Search over strain along [0001] under uniaxial stress for a target volume per atom in ScTe (P6_3/mmc)

This entry tracks a search over strain along [0001] under uniaxial stress for ScTe (P6_3/mmc). The target is a volume per atom of 25.51 Å³ within 0.01 Å³, and each run uses PET-MAD-S 1.6 in UPET 0.3.1. Available settings for the runs: 0, +1, +2 and +3 %, and no others.

The search starts at 0 %, which gives 25.41 Å³.

Because stretching a crystal usually gives it more volume, a value that is too low means stepping toward +2 %. Result: 25.51 Å³. This meets the tolerance. Search finished.